Screening point defects in crystals that contain silicon for a given maximum gap near the Fermi level

To find a maximum gap near the Fermi level of 1.5 eV, within 0.1 eV, among 9 point defects in crystals that contain silicon, I ran PBEsol calculations in VASP for one candidate after another. The distance to the site's neighbours of each candidate is known from earlier calculations and is listed below.

```
candidate  crystal structure                                                              defect  mean distance to neighbours (Å)
Si3GeSn                   Cm                                          Sb-doped, cell of 30 atoms                             2.60
SiC                   Cmc2_1  N-doped, +2% biaxial strain in the (11-20) plane, cell of 32 atoms                             1.94
Ge2SiN4               P2_1/m                                          Bi-doped, cell of 28 atoms                             2.12
TiSiC2                   R3m                                                             12.5% P                             2.23
Si3Ge3N8                  Cc                                           C-doped, cell of 28 atoms                             1.86
Si3Sn3N8                 P-6                                           O-doped, cell of 28 atoms                             1.81
CaMgSi2O6               C2/c                                          Cu-doped, cell of 40 atoms                             2.09
Hf2Si3C5                P3m1                                           Y-doped, cell of 40 atoms                             2.24
SiGe                   I-4m2                                          Ga-doped, cell of 30 atoms                             2.41
```

Earlier results for point defects in crystals that contain silicon show that those with a larger distance to the site's neighbours mostly have a smaller maximum gap near the Fermi level, and this is used to guide the choice of candidates. The calculation for Bi-doped Ge2SiN4, the first candidate, gives 1.0 eV. Since the result is below the target, I chose a crystal with a smaller distance to the site's neighbours, namely N-doped SiC (1.94 Å), which gave 1.5 eV. With this result, the crystal sought has been found, after two runs.